At what biaxial strain in the (0001) plane does the band gap of MgI2 (CdI2 type) come to 3.323 eV, give or take 0.009 eV? This search answers the question with PBE+D3(BJ) calculations run in GPAW. Runs are available at -1.2, 0, +1.2 and +2.4 % and at no other settings.

Starting at 0 %, we get a result of 3.508 eV. The value lies above the target. One point does not show the direction of change, so we try +1.2 % next and get 3.414 eV. From the last two results, a linear estimate places the target at roughly +2.4 %. The run at +2.4 %, the nearest available setting, yields 3.320 eV. This is within the tolerance, so the search is complete.

Each of the runs above appears in the table below, in the order it was made.

```
strain (%)  band gap (eV)
0                   3.508
1.2                 3.414
2.4                 3.320
```